### Which pressure gives SiHCl2 (P2_1/c) the wanted energy of the first bright exciton

We search for the pressure that brings the energy of the first bright exciton of SiHCl2 (P2_1/c) to 4.412 eV, allowing 0.010 eV, using HSE06+BSE in VASP 6.6.1. Structures used here come from earlier relaxations with r2SCAN+rVV10. Only the settings 0, 2, 4 and 6 GPa can be computed, and the search is restricted to them.

At 0 GPa, the first result is 4.109 eV. Run one was made at the edge of the available settings. Its value was too low, which leaves settings on one side only. Setting 2 GPa comes next and gives 4.338 eV. Right direction, not far enough: we move on to 6 GPa and obtain 4.447 eV. A linear estimate from the last two runs puts the target near 4.7 GPa. We run at 4 GPa, the closest available setting, and obtain 4.410 eV. With this, the target is met and the search is complete.